Among 11 crystals of the Cu3Au type that contain platinum, we seek one with a linear thermal expansion coefficient at 300 K of 12.15 ×10⁻⁶/K to within 0.09 ×10⁻⁶/K, calculating the linear thermal expansion coefficient at 300 K with PBEsol in VASP for one candidate at a time.

The candidates are listed below together with their Debye temperature, as obtained in earlier calculations.

| candidate | elastic Debye temperature (K) |
|---|---|
| PtRu3 | 515.1 |
| Pt3Ir | 304.7 |
| CuPt3 | 290.2 |
| AuPt3 | 235.1 |
| ZnPt3 | 289.4 |
| Pd3Pt | 275.2 |
| InPt3 | 272.1 |
| AgPt3 | 269.6 |
| YPt3 | 297.8 |
| PtRh3 | 443.1 |
| Au3Pt | 151.4 |

Earlier results for crystals of the Cu3Au type that contain platinum indicate that those with a higher Debye temperature mostly have a smaller linear thermal expansion coefficient at 300 K, and this trend guides the choice of candidates.

The search starts with Pt3Ir, yielding 7.75 ×10⁻⁶/K. Since the result lies below the target, the next candidate should have a lower Debye temperature. The choice is Au3Pt (151.4 K), giving 12.15 ×10⁻⁶/K. This crystal therefore meets the criterion of 12.15 ×10⁻⁶/K, and the search concludes after two runs.